Target volume per atom of PtIrSiGe (P2_1/m): scan over strain along [010] under uniaxial stress

This search looked for the strain along [010] under uniaxial stress at which PtIrSiGe (P2_1/m) had a volume per atom of 15.47 Å³, within 0.01 Å³. All runs used MACE-MPA-0 in MACE. The available settings were -4.5, -3, -1.5 and 0 %, and no runs were made at other values.

The first run, at 0 %, gave 15.59 Å³. The result was too high, and it is known that stretching a crystal usually gives it more volume. The search therefore moved to -3 %, which gave 15.46 Å³. With this result inside the tolerance, the search was complete after two runs.